Calculations with LDA in VASP are used to find the pressure at which Al4Ni (C2/m) has a lattice parameter a of 8.6880 Å, within 0.0400 Å. Only the settings 0, 5, 10 and 15 GPa are available for runs.

The search is started at 0 GPa, where 9.5712 Å is obtained. Because pressure usually shortens the lattice parameters, and the value so far is too high, the search was moved to 10 GPa. A value of 8.8230 Å was found.

As the last step fell short, the search continues in the same direction at 15 GPa, where 8.6924 Å is found. The tolerance is met, and the search is concluded after three runs.